Target: a minimum direct gap of 0.422 eV for W4Te7Se (P3m1), with a tolerance of 0.005 eV. We vary the strain along [1-100] under uniaxial stress and calculate each case with rev-vdW-DF2 in CP2K. The available runs are at -3, -2, -1 and 0 % only.

The first run, at 0 %, gives 0.328 eV. The first run used a setting at the end of the range. Its result was too low. Only settings on one side remain. The next run uses -1 %. It gives 0.363 eV. A linear estimate through the last two runs points to about -2.7 %. We run the nearest setting, -3 %, and obtain 0.419 eV. That lands within the tolerance around the target 0.422 eV, and we stop.